This entry seeks a crystal with a band gap of 2.5 eV, within 0.1 eV, among 16 crystals that contain tin. Each candidate is calculated in turn with PBE0@PBE, using GPAW. Structural relaxation had been carried out earlier with PBE+D3(BJ). The following table gives the known mean atomic mass of every candidate.

```
candidate	structure	mean atomic mass (u)
Sn4Se5S3	P3m1	80.49
CaSnO2	P4mm	47.70
SnO	Pmn2_1	67.35
MgSnO2	P4mm	43.75
Sn2SeS3	Cm	68.76
MgSn3O4	Amm2	55.55
Sn3Se2S4	P3m1	71.37
Sn2Se3S	Cm	84.40
SnPbI6	R3	135.91
SnPb3O4	Pm	100.54
Sn2SeS3	P-3m1	68.76
Sn2BrN	Pmn2_1	82.83
ZrHfSnSe6	P3m1	95.81
SnCl4	P2/c	52.10
SrSnO2	P4mm	59.58
SnS2	CdI2 type	60.94
```

Among crystals that contain tin, a higher mean atomic mass has mostly gone with a smaller band gap in earlier results, and the choice is guided by this. Starting with Sn2Se3S, one obtains 1.8 eV. The value lies below the target, so SnS2, whose mean atomic mass of 60.94 u is lower, is calculated next, giving 2.7 eV. A straight line through the last two results puts the target at a mean atomic mass of about 66.15 u. Of the candidates left, SnO comes nearest (67.35 u), and it gives 2.7 eV. The value lies above the target, so Sn3Se2S4, whose mean atomic mass of 71.37 u is higher, is calculated next, giving 2.2 eV. With the result below the target, Sn2SeS3 (Cm) follows, having a mean atomic mass of 68.76 u, which is lower. Its result is 2.4 eV. The result falls within the tolerance of the target, so this is the crystal being sought.